To find which of 10 crystals that contain hafnium has a maximum zone-centre phonon frequency without LO shift of 829.93 cm⁻¹ within 20.00 cm⁻¹, I calculated the maximum zone-centre phonon frequency without LO shift for one candidate at a time with HSE06 in the unnamed code. Previous calculations have already provided the volume per atom of all candidates, as shown here:

```
candidate    structure  volume per atom (Å³)
HfV3C4           Pm-3m                   9.7
HfTa3CN3         Pm-3m                  10.9
HfMoSi           P-62m                  16.4
HfCuN2            P3m1                  11.8
HfTa2SiC4         P3m1                  13.5
Hf2Ni           I4/mcm                  18.0
KSrHf2O6        P4/mmm                  14.2
HfTiO4          I4_1md                  11.4
HfTi2N            Cmmm                  14.8
Hf4PdPt3Ge4      P-43m                  19.2
```

What helps in picking candidates is that, for crystals that contain hafnium, earlier results mostly pair a larger volume per atom with a lower maximum zone-centre phonon frequency without LO shift.

First up is HfTi2N, with a maximum zone-centre phonon frequency without LO shift of 654.80 cm⁻¹. That is too low, so the next candidate should have a smaller volume per atom: HfCuN2, with 11.8 Å³. It gives 649.05 cm⁻¹. That goes against the rule of thumb: HfCuN2 is further from the target, so the volume per atom alone doesn't decide it. We are below the target, so I chose HfV3C4, which has a smaller volume per atom (9.7 Å³). The calculation gives 837.41 cm⁻¹. So this crystal is the one, found after three runs.